Calculations with revPBE+D3(BJ) in CP2K were performed for one candidate at a time, in order to identify among 12 crystals of three elements one whose minimum direct gap is 3.686 eV, within 0.200 eV. Prior to these calculations, the structures were relaxed with PBE+D3(BJ). The following table gives the known mean atomic mass of every candidate.

```
candidate	structure	mean atomic mass (u)
BaSnF4	P4/nmm	55.34
Bi3SbTe6	Cm	151.43
CaPbF4	P4/nmm	53.88
CdSnO2	P4mm	65.78
ZnSnO2	P4mm	54.02
B6PN5	Amm2	13.82
AlB5N6	R32	13.76
Mg4H2O5	P-3m1	16.29
BaPbF4	P4/nmm	70.09
AuTeI	P2_1/c	150.49
SrPbF4	P4/nmm	61.80
GaIn3Se4	Cm	91.26
```

For crystals of three elements, earlier results indicate that the minimum direct gap is mostly smaller where the mean atomic mass is higher. This was taken into account when the candidates were chosen. For Bi3SbTe6, the first candidate, the calculation gave 0.168 eV. A crystal with a lower mean atomic mass was needed after this low value, and BaSnF4, at 55.34 u, was calculated, giving 3.671 eV. The target is met by BaSnF4, at 3.671 eV.